**Ca (fcc): solving for the share of Ca replaced by Li at a wanted mean nearest-neighbour distance**

Target: mean nearest-neighbour distance of Ca (fcc) equal to 3.856 Å within 0.040 Å, varying share of Ca replaced by Li. Method PBEsol, code VASP. Only 0, 25, 50, 75 and 100 % can be run, and nothing in between.

I began at 25 % and got 3.710 Å. Too low. With a single point the direction is unknown, so a second run at 0 %: 3.858 Å. This meets the target within the tolerance. Total: two runs.